**Matching a target formation energy of Ga2Se3 (Cc) through adjustment of the share of Se replaced by S**

At which share of Se replaced by S does the formation energy of Ga2Se3 (Cc) come to -0.594 eV/atom, within a tolerance of 0.004 eV/atom? Calculations with PBE, carried out in GPAW 26.7.0, are used to answer this. Runs were possible at 0, 33.3, 50, 83.3 and 100 % only, and the discussion below is confined to these settings.

The search begins at 33.3 %, where the result is -0.613 eV/atom. Because the value is too low and one run does not show which way to move, a second setting, 50 %, is tried. The result there is -0.622 eV/atom. Since the change went the wrong way, the setting is moved to the opposite side, to 0 %. The result there is -0.594 eV/atom. With this result, the target of -0.594 eV/atom is met within the tolerance, and the search concludes after three runs.